We are given 10 crystals with the zinc-blende structure. We look for one whose cohesive energy equals 1.8 eV/atom to within 0.1 eV/atom. Each candidate is calculated separately with Hartree-Fock in VASP. All crystal structures had been optimized with r2SCAN before the calculations. The table below gives the known mean atomic mass of every candidate.

| candidate | mean atomic mass (u) |
|---|---|
| GaSb | 95.7 |
| GaAs | 72.3 |
| BAs | 42.9 |
| BP | 20.9 |
| AlAs | 51.0 |
| CaSe | 59.5 |
| MgSe | 51.6 |
| InP | 72.9 |
| GaP | 50.3 |
| ZnTe | 96.5 |

Among crystals with the zinc-blende structure, a higher mean atomic mass mostly goes with a lower cohesive energy. This is known from earlier results. It helps us choose the next candidate.

First we take CaSe. Its cohesive energy is 3.1 eV/atom. The result exceeds the target. The next candidate should have a higher mean atomic mass. We take GaSb, whose mean atomic mass is 95.7 u, and obtain 1.4 eV/atom. We are below the target. We therefore move to a lower mean atomic mass. The candidate InP has 72.9 u and gives 1.8 eV/atom. The result agrees with the target 1.8 eV/atom within the tolerance. The search ends with this crystal after three runs.